The task: find the pressure at which AgCl (rock salt) has a lattice parameter a of 5.4464 Å, give or take 0.0080 Å. Each trial is a PBEsol calculation run in Quantum ESPRESSO 7.5. For this exercise, a calculation can be done at 0, 2, 4 and 6 GPa, but not in between or beyond these values.

Run one is at 6 GPa and yields 5.2972 Å. With the result too low, we use a piece of physics: pressure usually shortens the lattice parameters. That puts the next setting at 4 GPa, and the calculation gives 5.3404 Å.

Drawing a straight line through the last two points, we expect the target near -0.9 GPa. We run the closest setting, 0 GPa, and get 5.4487 Å. This is within the tolerance, so the search ends here.